This entry tracks a search for the number of layers that brings the band gap of GeS (Pnma) to 1.652 eV, within 0.020 eV, using rev-vdW-DF2 calculations in Quantum ESPRESSO. Calculations are available only at the following settings: 1, 2, 3 and 4 layers.

The first run, at 4 layers, gives 1.280 eV. The first run sat at one end of the available settings and its value came out too low. That leaves only the settings on one side, so the next run uses 3 layers, which gives 1.321 eV. The change went the right way but too little. Pushing on to 2 layers gives 1.400 eV. That moved toward the target without reaching it. Going further, to 1 layer, gives 1.646 eV. That is close enough to the target of 1.652 eV, and the search ends.